Sifting through crystals that contain aluminium in pursuit of a given band gap

Calculations with PBE in FLEUR, made one candidate at a time, are used to find which of 8 crystals that contain aluminium reaches a band gap of 2.06 eV, within 0.08 eV. Each structure had first been relaxed with LDA, a separate method from that used for the calculations themselves.

Each candidate comes with a known mean atomic mass, listed here:

<table>
<tr><th>candidate</th><th>mean atomic mass (u)</th></tr>
<tr><td>Al7Pt3 (Im-3m)</td><td>77.4</td></tr>
<tr><td>AlInAs2 (R3m)</td><td>72.9</td></tr>
<tr><td>TaAlGe2O6 (Fm-3m)</td><td>44.9</td></tr>
<tr><td>ScAl2InN4 (Pmmm)</td><td>33.7</td></tr>
<tr><td>Al2BiSb (R3m)</td><td>96.2</td></tr>
<tr><td>NbAl6Mo (C2/m)</td><td>43.8</td></tr>
<tr><td>AlGa2N3 (P3m1)</td><td>34.7</td></tr>
<tr><td>AlCu6Pt (R-3m)</td><td>75.4</td></tr>
</table>

Previous results for crystals that contain aluminium suggest a useful rule: where the mean atomic mass is higher, the band gap is mostly smaller. The search makes use of this. Beginning with Al2BiSb, we obtain a band gap of 0.55 eV. That is too low, so the next candidate should have a lower mean atomic mass: AlInAs2, with 72.9 u. It gives 0.72 eV. Since the value is below the target, a crystal with a lower mean atomic mass comes next. NbAl6Mo, whose mean atomic mass is 43.8 u, yields 0.00 eV. The result for NbAl6Mo is further from the target than before, against the rule of thumb, which means the mean atomic mass does not tell the whole story. The search goes on regardless. To bring the value up, the next choice has a lower mean atomic mass: ScAl2InN4, at 33.7 u, giving 2.01 eV. That settles it: this is the crystal that meets the target of 2.06 eV.